Question: at which biaxial strain in the (111) plane does the volume per atom of La2O3 (Ia-3) reach 18.31 Å³, within 0.02 Å³? Calculations with PBEsol in Quantum ESPRESSO answer it. The set of possible settings is fixed. It consists of 0, +0.8, +1.6 and +2.4 %.

At 0 %, the first run gives 17.99 Å³. Because stretching a crystal usually gives it more volume and the current value is too low, the next setting to try is +1.6 %. This yields 18.30 Å³. That meets the tolerance, and the search stops after two runs.